For HgCdSe2 (P3m1), a volume per atom of 29.02 Å³ is wanted, within 0.10 Å³. The pressure that gives it is found from PBE calculations in GPAW. Only the settings 0, 1, 2, 3 and 4 GPa are available for runs.

A first run at 0 GPa gives 30.23 Å³. The present value is too high. The side to search is set by a known relation: pressure lowers the volume per atom. Accordingly 2 GPa is used. It yields 29.00 Å³. This lies within the tolerance of the target. The search is finished after two runs.